Which of the crystals of space group P-4m2 has the wanted maximum zone-centre phonon frequency without LO shift

I was looking for one among 14 crystals of space group P-4m2 with a maximum zone-centre phonon frequency without LO shift of 317.3 cm⁻¹, to within 20.0 cm⁻¹. Each candidate was calculated in turn in UPET 0.3.1 using PET-OMAD-S.

The mean atomic mass of each candidate was already known and is listed below.

| candidate | mean atomic mass (u) |
|---|---|
| Al2Ga2SbAs3 | 67 |
| Al3InSb4 | 85 |
| Si3Pb | 73 |
| In3CuSb2Te2 | 113 |
| BaNaInP2 | 67 |
| AlIn3As4 | 84 |
| Zn2SeS | 60 |
| YAl2Ga3N6 | 36 |
| In4Sb3As | 112 |
| ZnCd2HgSe4 | 101 |
| In2PN | 69 |
| BeHgS2 | 68 |
| GaIn3N4 | 59 |
| Ge6SnPb5 | 133 |

I relied on a trend seen in earlier results for crystals of space group P-4m2: a higher mean atomic mass mostly came with a lower maximum zone-centre phonon frequency without LO shift. The search began with In3CuSb2Te2, for which I got 181.6 cm⁻¹. The result was below the target, so the next candidate needed a lower mean atomic mass. I chose Al3InSb4 (85 u), which gave 330.5 cm⁻¹. Al3InSb4 met the target with 330.5 cm⁻¹, after two runs.